Crystals that contain indium and their formation energies: finding the one we needed

Here the task was to find, among 15 crystals that contain indium, a crystal with a formation energy of -0.91 eV/atom (tolerance 0.06 eV/atom). We worked through them one by one with PBEsol calculations in VASP.

Here is the mean nearest-neighbour distance for each candidate, as known from earlier calculations.

| candidate | structure | mean nearest-neighbour distance (Å) |
|---|---|---|
| GaIn3As2P2 | Pmm2 | 2.5147 |
| Y4AlInN6 | P3m1 | 2.1422 |
| ZrInCdNi2 | Cmmm | 2.5737 |
| AlIn2SbP2 | Imm2 | 2.5275 |
| Cs2InAuBr6 | P4/mmm | 2.9124 |
| InCu2Au | P-3m1 | 2.6627 |
| Ga3In3Sb5P | P31m | 2.5811 |
| InAs | rock salt | 2.8268 |
| AlGa3In2Sb6 | Pmm2 | 2.6860 |
| Ti2InW | P4/mmm | 2.7578 |
| Sc3In4BN8 | P3m1 | 2.0114 |
| In8Ni2AgAu | P422 | 2.7792 |
| YScIn2O6 | R3 | 2.1119 |
| GaIn3P4 | I-43m | 2.5297 |
| GaInAsP | I-4m2 | 2.4587 |

For crystals that contain indium, earlier results suggested that when the mean nearest-neighbour distance was larger, the formation energy was mostly higher too. That steered the choice.

1. We started with Ti2InW, which gave -0.21 eV/atom.
2. Since the result was above the target, we moved to a smaller mean nearest-neighbour distance and took GaIn3As2P2 (2.5147 Å), which gave -0.22 eV/atom.
3. The value was too high. Next came Y4AlInN6, a crystal with a smaller mean nearest-neighbour distance (2.1422 Å), and it gave -1.26 eV/atom.
4. The value was too low. Next came GaInAsP, a crystal with a larger mean nearest-neighbour distance (2.4587 Å), and it gave -0.24 eV/atom.

Here is how this one ended. We were aiming for -0.91 eV/atom, and by then the results and the search rule had narrowed the mean nearest-neighbour distance to the range from 2.1422 Å to 2.4587 Å. None of the candidates still untried fell inside it, so the search stopped. The closest value came from Y4AlInN6, with -1.26 eV/atom.